Searching crystals that contain cadmium for a target minimum direct gap

The target is a minimum direct gap of 1.322 eV, within 0.060 eV, and the candidates are 13 crystals that contain cadmium. Calculations with WC in GPAW are run for one candidate after another. Before these calculations, the structures had been relaxed with a different method, PBEsol.

The following table gives the mean atomic mass of every candidate, which is known in advance.

```
candidate    structure  mean atomic mass (u)
CdAs2           I4_122                 87.42
MgCdHgSe3         P3m1                 95.70
MgCdSe2            R3m                 73.66
CdPbTeSe          P3m1                131.55
CdSnPbCl6         P312                 72.34
ZnCdHgS3          P3m1                 79.09
MgGa3InCdO8        R3m                 42.05
CdZnS2           P-4m2                 60.48
ZnGa4CdO8        F-43m                 41.76
ZnBe2Cd3Te6         P1                 98.85
CdCu2SiTe4       I-42m                 97.25
MgCdHgTe3         P3m1                120.02
Cd2SeS             R3m                 83.96
```

Among crystals that contain cadmium, a higher mean atomic mass has mostly gone with a smaller minimum direct gap in earlier results. This trend guides the choice of candidates.

Starting with MgCdHgTe3, the calculated minimum direct gap is 0.342 eV.

Because the value is too low, the search turns to ZnCdHgS3, which has a lower mean atomic mass (79.09 u). The calculation gives 0.452 eV.

To bring the value up, the next candidate should have a lower mean atomic mass. The choice is MgGa3InCdO8, at 42.05 u, which gives 1.915 eV.

The last two results, joined by a straight line, meet the target at a mean atomic mass of about 57.06 u. Of the remaining crystals, CdZnS2 (60.48 u) is closest. It gives 1.320 eV.

That meets the target of 1.322 eV within the tolerance, and the search stops after four runs.